## The formation energy of crystals that contain zinc and the search for a target value

For 10 crystals that contain zinc, a formation energy of −1.86 eV/atom is sought, within 0.07 eV/atom. One candidate at a time is calculated, using PBEsol in SIESTA 5.4.2. For each candidate, volume per atom has already been calculated. The results are given in the table.

| candidate | volume per atom (Å³) |
|---|---|
| ScZn2Ni (Heusler) | 13.847 |
| MgZn2HgO4 (P3m1) | 12.900 |
| ZnCuSi (P-62m) | 13.836 |
| Zn3Pt3As2 (Pmm2) | 15.315 |
| ScZnAlO4 (Imma) | 10.669 |
| Zn3CdO4 (Pm) | 12.762 |
| MnZn5Te6 (P3m1) | 29.124 |
| MgZn3O4 (P-4m2) | 11.882 |
| MgZnCdPbTe4 (Cm) | 33.468 |
| ZnSnO3 (R-3) | 11.546 |

It has been found for crystals that contain zinc that, where the volume per atom is larger, the formation energy is mostly higher as well. This guides the search.

The first choice is MgZn2HgO4, with a result of −1.61 eV/atom. The result is too high. A smaller volume per atom is therefore sought. ScZnAlO4 is chosen (10.669 Å³), and it gives −2.97 eV/atom. From a straight line through the last two results, about 12.490 Å³ is expected for the volume per atom. Zn3CdO4 is nearest among those left, with 12.762 Å³. It gives −1.42 eV/atom. A linear estimate points to a volume per atom of about 12.168 Å³. Among the remaining crystals, MgZn3O4 is closest (11.882 Å³). For it, −1.84 eV/atom is found. This crystal is accordingly the one looked for, and no further crystals are examined.